I look for a minimum direct gap of 2.24 eV, within 0.08 eV, among 11 crystals that contain phosphorus. The calculations are done with rSCAN in VASP, one crystal at a time. Earlier calculations give me the volume per atom for each candidate, as follows.

```
candidate,volume per atom (Å³)
GaAlP2 (P3m1),20.35
PdP2 (Pa-3),15.74
Ga3As2P (P3m1),21.91
In2AsP (R3m),27.05
LiZnP (half-Heusler),15.41
In4As3P (Amm2),27.75
LiPF4 (P-43m),13.08
Al3InP4 (R3m),21.66
MgSiP2 (I-42d),20.72
Al4As3P (Amm2),22.22
K2AuP (Cmcm),27.98
```

Among crystals that contain phosphorus, a larger volume per atom has mostly gone with a smaller minimum direct gap in earlier results, so I let that steer the search.

Starting with GaAlP2, I get 2.10 eV.

The value falls short, so I look for a smaller volume per atom and pick PdP2, at 15.74 Å³. Its result is 0.82 eV.

Contrary to what the rule of thumb suggests, PdP2 is further from the target than before. The volume per atom alone does not settle the matter, so I go on. Since the value lies below the target, I choose a crystal with a smaller volume per atom. This is LiPF4 (13.08 Å³), which gives 3.76 eV.

From a linear estimate based on the last two results, the target should lie near a volume per atom of 14.46 Å³. The closest remaining candidate is LiZnP (15.41 Å³). It gives 2.19 eV.

The result lies within the tolerance of the target, which makes this the crystal I wanted.